## NbVW2 (P2/m): matching a target density through the strain along [010] under uniaxial stress

Our goal was a density of 13.310 g/cm³, within 0.008 g/cm³, for NbVW2 (P2/m). The question was which strain along [010] under uniaxial stress gave this, and we found out by calculation with SevenNet-l3i5 in SevenNet. We could only run calculations at -2.4, -1.2, 0, +1.2 and +2.4 %, so we limited the search to these settings.

At 0 %, the first calculation gave 13.326 g/cm³.

At this point the value was too high. We knew that stretching a crystal usually lowers its density, so we chose +1.2 % as the next setting, on the side that this pointed to. It gave 13.286 g/cm³. Neither 0 % nor +1.2 % gave a result within the tolerance, although the target of 13.310 g/cm³ fell between them, and no setting lay between these two. The best we could do was 0 %, at 13.326 g/cm³. Drawing a straight line between the two results, we estimated that the target would be reached at about +0.5 %.